Question: which of the 8 crystals of space group Pm-3m that contain chlorine reaches a minimum direct gap of 2.88 eV, within 0.10 eV? It is answered by calculating one candidate at a time with HSE06@PBE in GPAW 26.7.0. All structures come from an earlier relaxation with PBEsol, a different method. Already available for every candidate is its mean atomic mass:

```
candidate,mean atomic mass (u)
Ca3NCl3,34.4
Ca3SbCl3,49.8
Ca3AsCl3,43.1
Ca3PCl3,36.8
Na3ClO,24.1
Ca3BiCl3,62.2
Li3ClO,14.5
Na4BrCl3,34.8
```

Earlier results for crystals of space group Pm-3m that contain chlorine show that those with a higher mean atomic mass mostly have a smaller minimum direct gap. This guides the choice of the next candidate. Starting with Na4BrCl3, the result is 6.13 eV. To bring the value down, Ca3BiCl3 is taken next, since its mean atomic mass is higher (62.2 u). The result is 2.72 eV. The result lies below the target, so Ca3SbCl3, whose mean atomic mass is lower at 49.8 u, is tried. It gives 2.76 eV. To bring the value up, Ca3AsCl3 is taken next, since its mean atomic mass is lower (43.1 u). The result is 2.83 eV. Since this result meets the target within the tolerance, this crystal is the answer.